Here the question is which of 11 crystals of space group P-62m reaches a density of 2.401 g/cm³ within 0.300 g/cm³, answered by calculating one candidate at a time with PBEsol in VASP. Each candidate's mean atomic mass, known before the search, is shown below.

```
candidate	mean atomic mass (u)
RuMoP	76
Ti3Pt3Si2Ge	95
Zr3Cu4Pb2	105
CaAuGe	103
K5NaSe3	51
Pt2Ge	154
Y3CCl5	51
Zr6Ga2Ni	83
La8Te	138
Zr6NiSn2	94
Rb5NaSe3	76
```

In earlier results for crystals of space group P-62m, a higher mean atomic mass usually came with a higher density. Candidates were selected with this in mind. Calculation starts with Pt2Ge, which gives 16.844 g/cm³. As the value is above the target, K5NaSe3 is chosen next for its lower mean atomic mass of 51 u, and it gives 2.364 g/cm³. This crystal is therefore the one sought, and the search ends here.